We have 9 crystals of space group R3m to choose from. We want one with a volume per atom of 34.767 Å³, give or take 0.800 Å³. Each candidate is calculated in turn with AM05 in Quantum ESPRESSO 7.5.

The table below gives the known mean atomic mass of each candidate.

| candidate | mean atomic mass (u) |
|---|---|
| CdHgTeSe | 129.9 |
| Mg2TeS | 52.1 |
| LiNbO3 | 29.6 |
| GaAlN2 | 31.2 |
| Cd2TeS | 96.1 |
| Bi7Sb | 198.1 |
| MgHgTeSe | 107.9 |
| Hg2TeS | 140.2 |
| Zn2TeS | 72.6 |

Earlier results for crystals of space group R3m show that those with a higher mean atomic mass mostly have a larger volume per atom. We use this to guide the choice.

First up is Cd2TeS, with a volume per atom of 29.779 Å³.

Too low. The next candidate should have a higher mean atomic mass. We choose CdHgTeSe, whose mean atomic mass is 129.9 u, and get 31.811 Å³.

A straight line through the last two results puts the target at a mean atomic mass of about 179.1 u. Of the crystals left, Bi7Sb comes nearest, at 198.1 u. It gives 34.410 Å³.

It meets the target within the tolerance. We have found our crystal.